**YScGa4N6 (Cm): share of Ga replaced by Zn required for a target lattice parameter a**

We seek the share of Ga replaced by Zn at which the lattice parameter a of YScGa4N6 (Cm) reaches 5.845 Å within 0.002 Å, using calculations with SevenNet-l3i5 in SevenNet. Runs exist for 0, 8.33, 12.5 and 25 % and for no other setting.

We start at 8.33 %, which gives 5.859 Å.

This exceeds the target, and a single point does not show which way to move. A run at 25 % gives 5.877 Å.

The result moved away from the target, so the next run is at 0 % in the opposite direction. It gives 5.846 Å.

This is within tolerance of the target, and the search ends.